Which of 13 crystals that contain oxygen has a band gap of 0.85 eV, to within 0.20 eV? We calculate the band gap with LDA in VASP, one candidate at a time.

We already have the formation energy for each candidate from previous calculations:

| candidate | formation energy (eV/atom) |
|---|---|
| SrNbSeO2 (P4/mmm) | -2.3743 |
| SrNb2SnO6 (P4/mmm) | -2.7822 |
| TaNb3O10 (Pm) | -2.9607 |
| GaPO4 (P3_121) | -2.4566 |
| KLiTaNbO6 (R3) | -2.9485 |
| AlCuO2 (P4mm) | -1.6102 |
| NiBiO3 (Pnma) | -1.3261 |
| LaNbSiGeO8 (I-4m2) | -2.9159 |
| Ta2O5 (Cmmm) | -3.1861 |
| Si3GeO8 (P3m1) | -2.7819 |
| MgIn2SiO6 (I4/m) | -2.3682 |
| GeTeO4 (Cmmm) | -1.5112 |
| LiHf2BiO6 (Fm-3m) | -2.8327 |

Earlier results for crystals that contain oxygen show that those with a higher formation energy mostly have a smaller band gap. This guides the choice of the next candidate.

1. We start with LaNbSiGeO8, whose band gap comes out as 2.55 eV.
2. Too high. The next candidate, MgIn2SiO6, has a higher formation energy (-2.3682 eV/atom) and gives 0.94 eV.

So this crystal is the answer, matching 0.85 eV closely enough.